We want to find the biaxial strain in the (0001) plane at which MgZnSn2O6 (R3) has a density of 6.093 g/cm³, give or take 0.010 g/cm³. The runs use PBEsol in Quantum ESPRESSO. We can run the calculation at -2, -1, 0, +1 and +2 %, and at no other setting.

A first run at 0 % yields 6.168 g/cm³. The result so far is too high, and stretching a crystal usually lowers its density. On that basis the search continues with +2 %, which returns 6.024 g/cm³. The last two points, joined by a straight line, suggest about +1.0 %. We take the nearest available setting, +1 %, which gives 6.096 g/cm³. With this result inside the tolerance, the search is complete. It took three runs in total.